Choice of the biaxial strain in the (001) plane for a given density of states near the Fermi level of Fe2NiPt (P2/m)

We search for the biaxial strain in the (001) plane that brings the density of states near the Fermi level of Fe2NiPt (P2/m) to 0.91 states/eV per atom ± 0.01 states/eV per atom. All runs use PBE in VASP 6.6.1. The choice of setting is limited to -1.5, -0.75, 0, +0.75 and +1.5 %.

A first calculation at -1.5 % yields 0.84 states/eV per atom.

The first run was at an end of the available range, and the result came out too low. This leaves settings on one side only. The next choice is 0 %, which gives 0.89 states/eV per atom.

A straight line through the last two runs reaches the target at about +0.60 %. The nearest available setting is +0.75 %. It gives 0.92 states/eV per atom.

This value is within the tolerance of the target. The search took three runs in total.